For CsBr (rock salt), which biaxial strain in the (001) plane gives a maximum zone-centre phonon frequency without LO shift of 81.9 cm⁻¹, within 1.0 cm⁻¹? We answer this with calculations in Quantum ESPRESSO, using PBE. Runs are possible at -4.5, -3, -1.5 and 0 % and at no other settings.

Starting at 0 %, we obtain 63.6 cm⁻¹.
With the first run already at an end of the range and its value too low, there was just one direction left to go. Moving that way to -1.5 % gave 72.3 cm⁻¹.
A linear estimate from the last two runs puts the target at roughly -3.2 %. We therefore run at -3 %, the closest available setting, and obtain 81.4 cm⁻¹.
That is close enough to the target to count, and the search ends here.